Finding the strain along [110] under uniaxial stress at which TiO2 (I4_1/amd) reaches a target band gap

For TiO2 (I4_1/amd), which strain along [110] under uniaxial stress brings the band gap to 2.073 eV? We accept a result within 0.006 eV. Calculations are done with PBEsol, using Quantum ESPRESSO. The available settings are -2, -1, 0, +1 and +2 %. No other values can be run.

Starting at 0 % gives 2.140 eV. The value is too high. We do not yet know the direction, so we try −1 %. This gives 2.166 eV. From the last two runs, a linear estimate gives about +2.6 %. The closest setting we can use is +2 %. This gives 2.069 eV. This is within the tolerance. The search ends after three runs.

All runs so far are collected in the table below, in order.

```json
[
  {"strain (%)": 0, "band gap (eV)": 2.140},
  {"strain (%)": -1, "band gap (eV)": 2.166},
  {"strain (%)": 2, "band gap (eV)": 2.069}
]
```